**Matching a wanted density among crystals that contain chlorine**

The search covers 13 crystals that contain chlorine. The goal is a density of 3.256 g/cm³, within 0.100 g/cm³. One by one, candidates get a SevenNet-l3i5 calculation in SevenNet. For each candidate, the table shows its known mean atomic mass.

```
candidate,mean atomic mass (u)
K2CdPbCl6 (P4/mmm),61
LiAgCl2 (Pmn2_1),46
Cs2SiCl3F3 (Fmm2),51
CaClF (P4/nmm),32
Na2Ge2Br3Cl3 (P-4m2),54
Cs2HfCl6 (Fm-3m),73
Os2P2NCl (Pc),82
Cs3ClO (P6_3/mmc),90
Na2MgCl4 (Pbam),30
K3TlCl4 (Pm-3m),58
NaBiCl2F2 (P4mm),57
LiCl (wurtzite),21
Rb2ZnPtCl6 (P-3m1),64
```

For crystals that contain chlorine, earlier results point one way. When the mean atomic mass is higher, the density is mostly higher too. That helps decide which candidate to try. For Rb2ZnPtCl6, the first candidate, the density is 3.981 g/cm³. That is too high. So the next crystal should have a lower mean atomic mass. We pick NaBiCl2F2, with 57 u. It gives 5.249 g/cm³. Against expectation, NaBiCl2F2 moved the value away from the target. The mean atomic mass is only part of the story. We keep looking. To bring the value down, we need a lower mean atomic mass. CaClF has 32 u and gives 2.943 g/cm³. The result is below the target. We turn to a crystal with a higher mean atomic mass: LiAgCl2, at 46 u. Its result is 3.195 g/cm³. That matches the target of 3.256 g/cm³. The search ends here, after four runs.